For K2SnBiAsS6 (P3), the aim was to find the biaxial strain in the (0001) plane at which the band gap came to 1.331 eV, to within 0.010 eV. This was done by calculations with r2SCAN, using GPAW 26.7.0. Only the settings 0, +1, +2 and +3 % were open to calculation.

The value obtained in the first run, at 0 %, was 1.459 eV.

The first run used the extreme setting at one end of the available range, and its value was already too high. Only settings on one side of it could therefore bring the value down, and the next run used +1 %, which gave 1.396 eV.

A straight line through the last two runs reached the target at about +2.0 %. The nearest available setting was +2 %, which gave 1.328 eV.

With this value inside the tolerance, the search was complete after three runs.